The candidates are 12 crystals with the half-Heusler structure that contain antimony. The goal is an elastic constant C12 of 68.62 GPa, within 3.00 GPa. Each candidate is calculated separately with PBE in CP2K. Earlier calculations give the mean nearest-neighbour distance for every candidate. They are listed below.

```
candidate,mean nearest-neighbour distance (Å)
MgCuSb,2.74
TaRuSb,2.69
SrCuSb,2.96
ScPtSb,2.77
NbRuSb,2.70
TaFeSb,2.58
CuPtSb,2.68
TiCoSb,2.56
MnIrSb,2.66
MnPtSb,2.72
LuNiSb,2.73
TiNiSb,2.59
```

For crystals with the half-Heusler structure that contain antimony, earlier results show a trend. Where the mean nearest-neighbour distance is larger, the elastic constant C12 is mostly lower. The choice of candidates follows this trend.

The search begins with MnIrSb, which gives an elastic constant C12 of 101.28 GPa. The value exceeds the target. A crystal with a larger mean nearest-neighbour distance is chosen next: ScPtSb, at 2.77 Å. It gives 82.61 GPa. The target is lower than this result. The next choice is SrCuSb, whose mean nearest-neighbour distance is larger, at 2.96 Å. It gives 20.42 GPa. No crystal meeting the target of 68.62 GPa was found. The search rule and the computed results narrow the mean nearest-neighbour distance to the range from 2.77 Å to 2.96 Å. None of the candidates not yet computed lies within that range. The closest computed value was 82.61 GPa, for ScPtSb.